## Target volume per atom of Sn4Se3S5 (P3m1): scan over biaxial strain in the (0001) plane

This search looked for the biaxial strain in the (0001) plane at which Sn4Se3S5 (P3m1) had a volume per atom of 23.187 Å³, within 0.080 Å³. All runs used MACE-MPA-0+D3(BJ) in MACE 0.3.16. Runs were limited to -4.5, -3, -1.5 and 0 %, and the answer was sought among these settings only.

A first run was made at 0 %. It gave 23.700 Å³. So far the value had been too high. It is established that stretching a crystal usually gives it more volume, so -3 % was chosen for the next run, and it gave 22.620 Å³. A straight line through the last two runs reached the target at about -1.4 %. The nearest available setting was -1.5 %, which gave 23.172 Å³. This met the requirement, and no further runs were made.